We search for the strain along [100] under uniaxial stress that brings the density of Ti5Nb5Ge6 (Amm2) to 7.034 g/cm³ ± 0.008 g/cm³. All runs use PBEsol in Quantum ESPRESSO. The choice of setting is limited to 0, +1.2, +2.4 and +3.6 %.

We start at 0 %. The result is 7.205 g/cm³. The last result is too high, and stretching a crystal usually lowers its density. The next setting is +2.4 %. It yields 7.091 g/cm³. A linear estimate from the last two runs puts the target near +3.6 %. We run at +3.6 %, the closest setting, and get 7.036 g/cm³. The target is met within the tolerance, and the search is complete.